### Target band gap of TiZnO3 (Pna2_1): determination of the biaxial strain in the (001) plane

At which biaxial strain in the (001) plane does the band gap of TiZnO3 (Pna2_1) reach 4.453 eV, within 0.003 eV? Calculations with HSEsol in the unnamed plane-wave code answer this. Structures had been relaxed with PBE before these calculations. Settings other than -1.5, 0, +1.5 and +3 % are not available.

Starting at -1.5 % gives 4.460 eV.

The first run used an extreme setting and gave a value that is too high, which leaves settings on one side only. The next is +1.5 %, giving 4.429 eV.

The target lies between the results at -1.5 % and +1.5 %, so the next run is at 0 %, between them. It gives 4.452 eV.

The target 4.453 eV is met within the tolerance, which ends the search after three runs.